The Debye temperature of 11 crystals that contain osmium is not yet known. One with 461.68 K, within 10.00 K, is wanted. They are calculated one at a time with PBEsol in the unnamed plane-wave code. Earlier calculations provide the mean nearest-neighbour distance of every candidate. The table shows them.

| candidate | structure | mean nearest-neighbour distance (Å) |
|---|---|---|
| ThOs2Ge2 | I4/mmm | 2.61 |
| Ru3OsP8 | C2/m | 2.27 |
| Ru3OsSb8 | C2/m | 2.62 |
| MnCoOsSi | F-43m | 2.49 |
| ZrOs | CsCl type | 2.81 |
| OsTeSe | Pmn2_1 | 2.51 |
| RuOsP4 | P2_1/c | 2.27 |
| Ru3OsAs8 | C2/m | 2.44 |
| RuOs3P8 | C2/m | 2.27 |
| Ca2GaOsO6 | Fm-3m | 2.08 |
| Ba2AlOsSe6 | Fm-3m | 2.68 |

Earlier results for crystals that contain osmium show that a larger mean nearest-neighbour distance mostly goes with a lower Debye temperature. This guides the choice among the candidates. The search starts with Ba2AlOsSe6. The result is 213.65 K. The value is too low. So the next pick is Ru3OsP8, whose mean nearest-neighbour distance is smaller, at 2.27 Å. It gives 623.81 K. By a straight line through the last two results, the target lies near a mean nearest-neighbour distance of 2.43 Å. Ru3OsAs8 comes closest among the rest (2.44 Å) and gives 465.45 K. This crystal matches the target. The search ends after three runs.